The task is to find the strain along [010] under uniaxial stress at which Si2Ge3Sn (Imm2) has a mean nearest-neighbour distance of 2.434 Å, to within 0.001 Å. Calculations with MACE-MPA-0, performed in MACE 0.3.16, provide the answer. Calculations can be carried out only at the following settings: -3, -2, -1 and 0 %.

Starting at 0 %, the value comes out as 2.452 Å. It is known that stretching a crystal usually moves its atoms apart. With the present value too high, the search therefore continues with -2 %, and the result is 2.440 Å.

According to a straight line through the last two points, the target lies at roughly -3.0 %. At -3 %, the nearest available setting, the value is 2.434 Å. With this value the target of 2.434 Å is met within the tolerance, and the search is finished.